Which biaxial strain in the (001) plane gives Ba2TiSnO6 (P4/mmm) a minimum direct gap of 2.189 eV, within 0.006 eV? Runs with TPSS in VASP 6.6.1 are used to find it. Before these calculations, all structures had been relaxed with PBE. Runs are available only at -3, -2, -1 and 0 %.

The first setting is 0 %. It gives 2.106 eV.

The starting setting was the most extreme one available. Its value fell short of the target. Settings on the far side do not exist, so the search moved the other way. With -1 %, the value is 2.171 eV.

The result is closer but not yet there. A run further on, at -3 %, gives 2.230 eV.

The last two runs, joined by a straight line, point to about -1.6 %. The next run is at -2 %, the nearest setting. It gives 2.201 eV.

No setting meets the target of 2.189 eV. The two neighbouring settings -2 % and -1 % give results on either side of it. Both miss the tolerance. The best available setting is -2 %, which gives 2.201 eV. Linear interpolation puts the target near -1.6 %.